**The strain along [010] under uniaxial stress at which TiNb5AlRu7 (Amm2) reaches a target volume per atom**

Which strain along [010] under uniaxial stress yields a volume per atom of 15.070 Å³ (within 0.006 Å³) for TiNb5AlRu7 (Amm2)? We answer with PET-OMAD-S calculations in UPET 0.3.1. Runs are possible at 0, +1, +2 and +3 %, and at no other setting.

A first run at 0 % returns 14.988 Å³. We know that stretching a crystal usually gives it more volume. With the current value too low, this points to +1 %, which yields 15.030 Å³.

A straight line through the last two runs reaches the target at about +2.0 %. The nearest available setting, +2 %, gives 15.069 Å³. This matches the target 15.070 Å³ within the tolerance, so no further run is needed. The search uses three runs.